The question is which of 12 crystals of space group Cmmm reaches a formation energy of −1.0208 eV/atom, within 0.1000 eV/atom. We answer it by calculating one candidate after the other with r2SCAN in the unnamed plane-wave code. Below is the mean nearest-neighbour distance of each candidate, taken from earlier calculations.

| candidate | mean nearest-neighbour distance (Å) |
|---|---|
| TiCo2Mo | 2.5888 |
| ZrTi2Pb3O9 | 2.0898 |
| Hf2NbN | 2.1988 |
| LuWO4 | 1.9904 |
| Mg7ZnSe8 | 2.7083 |
| TiGeO4 | 1.9063 |
| SrCu2O3 | 2.0129 |
| Co2IrSn3 | 2.6273 |
| TaNb | 2.8623 |
| Ti4C3 | 2.1158 |
| TaWSi4 | 2.6467 |
| VMoSi4 | 2.5643 |

A useful guide comes from earlier results for crystals of space group Cmmm. Those with a larger mean nearest-neighbour distance mostly have a higher formation energy, so we pick candidates with this in mind. First we calculate SrCu2O3 and find −1.5083 eV/atom. Too low, then, and so the next candidate should have a larger mean nearest-neighbour distance. We take Hf2NbN (2.1988 Å) and find −0.8640 eV/atom. By a straight-line estimate, we want a mean nearest-neighbour distance of about 2.1536 Å. The remaining candidate closest to this is Ti4C3, at 2.1158 Å, and it gives −0.9641 eV/atom. This is our crystal: Ti4C3 gives −0.9641 eV/atom, which meets the target of −1.0208 eV/atom. The search took three runs.